**Band gap of crystals that contain cadmium: locating a target value**

Task: find, among 13 crystals that contain cadmium, a crystal whose band gap is 1.311 eV (tolerance 0.090 eV). Method: HSE06@PBE, program: GPAW 26.7.0, one candidate per run. The structures used here are those relaxed with PBEsol. The mean atomic mass is already known for each candidate and is listed below.

```
candidate          mean atomic mass (u)
Mg2Cd3SeS4 (Imm2)                    59
Ta2Cd2O7 (Fd-3m)                     64
ZnCd3Se3S (Cm)                       84
CsCdP3O6 (R3)                        39
MgCd3TeSe3 (P3m1)                    91
ZnBe2Cd3Se6 (P1)                     75
Cd2As3I (C2/c)                       96
MgBeCd2Se4 (Pmm2)                    72
HfCd2SiO6 (Cm)                       53
CdAgAsO4 (Cmcm)                      51
CdSnS2 (R-3m)                        74
Mg2CdO3 (Immm)                       35
Ga2CdGeN4 (I-4)                      48
```

In earlier results for crystals that contain cadmium, the mean atomic mass and the band gap mostly move in opposite directions: a higher mean atomic mass, a smaller band gap. This trend guides the search among the candidates. The search begins with HfCd2SiO6, which gives 3.599 eV. Since the value exceeds the target, we move to a higher mean atomic mass and take MgCd3TeSe3, whose mean atomic mass is 91 u. The result is 1.448 eV. Linear estimate: mean atomic mass about 93 u. Nearest remaining candidate: Cd2As3I, 96 u. Result: 1.366 eV. This crystal meets the target 1.311 eV within the tolerance, so it is the one sought. The search ends after three runs.